The task is to find, among 12 crystals of four elements, one whose density is 8.0 g/cm³, within 0.3 g/cm³. I calculate candidates one by one with PBEsol in VASP. The table below lists the mean atomic mass of each candidate, which is already known.

| candidate | mean atomic mass (u) |
|---|---|
| MgCd2Sn2S5 (Imm2) | 64.68 |
| Zn3AlPd2Pt2 (Fmm2) | 103.27 |
| MgTi4CoO8 (F-43m) | 28.76 |
| MgZn2CdO4 (I-42m) | 41.43 |
| Ba2NdNbO6 (C2/m) | 60.78 |
| CuBiSeO (P4/nmm) | 91.87 |
| TiTaSi2Ge2 (F222) | 71.71 |
| Sc3Al3Ga2N8 (Pm) | 29.21 |
| Lu3YPt4Sb4 (P-43m) | 156.76 |
| TaBi2AsO8 (P2/c) | 66.82 |
| Ni3RuSi3Ge (R3) | 54.25 |
| LiAgH2O2 (Pma2) | 24.80 |

For crystals of four elements, earlier results show the mean atomic mass and the density mostly rising together. I use this to pick the next candidate. I start with MgZn2CdO4, which gives 5.4 g/cm³. Too low, so I move to a higher mean atomic mass. TiTaSi2Ge2 has 71.71 u and comes out at 8.0 g/cm³. This meets the target 8.0 g/cm³ within the tolerance, and the search ends with this crystal.